The biaxial strain in the (10-10) plane at which In2S3 (R-3c) reaches a given density

The question here is what biaxial strain in the (10-10) plane brings the density of In2S3 (R-3c) to 4.660 g/cm³, within 0.010 g/cm³. Runs with rev-vdW-DF2 in CP2K 2026.2 are used to find it. Calculations exist at -1, 0, +1 and +2 %. Settings in between were not run.

Starting at 0 %, the calculation gives 4.738 g/cm³. Because stretching a crystal usually lowers its density, a value that is too high tells us which side to search next. The next setting is +1 %, with a result of 4.689 g/cm³.

The last two runs define a straight line that meets the target at about +1.6 %. The nearest setting available is +2 %, where the calculation gives 4.638 g/cm³. The search ends without a match. Of the available settings, +1 % and +2 % are neighbours, and their results fall on either side of 4.660 g/cm³. Neither lies within the tolerance. The nearer one is +2 %, at 4.638 g/cm³. Interpolating linearly between them gives about +1.6 % for the target.